Selecting among crystals of space group R3 by minimum direct gap

Among 12 crystals of space group R3, the one with a minimum direct gap of 2.712 eV, within 0.100 eV, was sought by calculating one candidate after another with LDA in VASP. The table below lists the mean nearest-neighbour distance of each candidate, as known from earlier calculations.

```
candidate   mean nearest-neighbour distance (Å)
Sc3GaO6                                   1.993
Cd6TeSe5                                  2.621
Li7TaO6                                   1.886
AlGaIn2O6                                 1.960
NaTaNbCuO6                                1.974
La2SnPbO6                                 2.168
LaScAlBiO6                                2.011
TiPbBi2O6                                 2.076
ZrPbBi2O6                                 2.175
ScGa2InO6                                 1.955
KLiTaNbO6                                 1.996
HfPbBi2O6                                 2.158
```

Among crystals of space group R3, a larger mean nearest-neighbour distance has mostly gone along with a smaller minimum direct gap in earlier results, which served as a guide in this search. Starting with Sc3GaO6, the calculation yields 4.396 eV. The value is too high, which points to a crystal with a larger mean nearest-neighbour distance, and ZrPbBi2O6, whose mean nearest-neighbour distance is 2.175 Å, yields 2.245 eV. From a straight line through the last two results, the target should lie at a mean nearest-neighbour distance of about 2.135 Å. Among the remaining crystals, HfPbBi2O6, at 2.158 Å, is closest and gives 2.274 eV. Being too low, the result leads to TiPbBi2O6, a candidate with a smaller mean nearest-neighbour distance of 2.076 Å. Its calculation gives 2.170 eV. The value for TiPbBi2O6 runs counter to the rule of thumb and moves away from the target, so the mean nearest-neighbour distance alone does not settle the matter, and the search continues. As the result falls short of the target, KLiTaNbO6, with a smaller mean nearest-neighbour distance of 1.996 Å, is calculated next and gives 2.772 eV. The value is close enough to 2.712 eV to identify this crystal as the one sought, after five runs.